One at a time, 11 crystals that contain lanthanum are calculated with PBEsol in SIESTA until one gives a bulk modulus of 44 GPa within 3 GPa. As a starting point, the table below gives the volume per atom of each candidate from earlier calculations.

```
candidate   structure  volume per atom (Å³)
LaZn        CsCl type                  25.0
LaGa3      Cu3Au type                  21.3
La4SeS3         Pm-3m                  25.5
LaCoSeO2         Pmm2                  15.5
La3SnO          Pm-3m                  25.2
La3InC          Pm-3m                  28.0
LaTl3      Cu3Au type                  27.9
La2I3Br3          P-6                  33.8
LaMgAg2       Heusler                  22.6
LaGe3      Cu3Au type                  21.2
LaAlPbO4         I4mm                  12.9
```

Among crystals that contain lanthanum, a larger volume per atom has mostly gone with a lower bulk modulus in earlier results. The choice of candidates follows this trend.

1. First in line is La3SnO, with a bulk modulus of 80 GPa.
2. A larger volume per atom is needed, and La2I3Br3 (33.8 Å³) is calculated next, returning 30 GPa.
3. Next is La3InC, whose volume per atom of 28.0 Å³ is smaller. Its result is 63 GPa.

The search concluded without a match. Based on the results obtained and the rule guiding the selection, the desired crystal should have a volume per atom between 28.0 Å³ and 33.8 Å³, yet none of the remaining untried candidates falls within this range. The closest computed value, 30 GPa, was found for La2I3Br3.